Target: a maximum zone-centre phonon frequency without LO shift of 736 cm⁻¹, give or take 20 cm⁻¹. Candidates: 16 crystals that contain molybdenum. Method: MACE-MPA-0 in MACE 0.3.16, one crystal per run.

For each candidate we already have the mean atomic mass:

| candidate | mean atomic mass (u) |
|---|---|
| NbMoN2 (Pmma) | 54.2 |
| ZrMo2N3 (Cmc2_1) | 54.2 |
| Zr2WMoSi8 (C222) | 57.2 |
| MgMoPb2O6 (C2/m) | 63.1 |
| TaNbMnMo3 (R3m) | 102.8 |
| VMo2N3 (Cmc2_1) | 47.5 |
| TiCo4Mo (R-3m) | 63.3 |
| Al7Rh3WMo (P312) | 64.8 |
| Mg2CrMoO8 (I-4m2) | 27.0 |
| NbWMo2 (P4/mmm) | 117.2 |
| ZrNb2MoN4 (P2/m) | 53.6 |
| Ti3Mo3CN5 (P3m1) | 42.8 |
| CrMoC2 (P4/mmm) | 43.0 |
| ZrMoN2 (P-3m1) | 53.8 |
| TiCo4Mo (F-43m) | 63.3 |
| HfTi2MoO8 (C2/m) | 41.5 |

Among crystals that contain molybdenum, a higher mean atomic mass has mostly gone with a lower maximum zone-centre phonon frequency without LO shift in earlier results, so the search uses that.

1. The first crystal calculated is Ti3Mo3CN5. Result: 602 cm⁻¹.
2. Since that is too low, we pick a crystal with a lower mean atomic mass, namely Mg2CrMoO8 at 27.0 u. It gives 932 cm⁻¹.
3. Linear estimate from the last two results: a mean atomic mass of about 36.4 u. The closest remaining candidate is HfTi2MoO8 (41.5 u). Result: 734 cm⁻¹.

So this is the crystal we were looking for.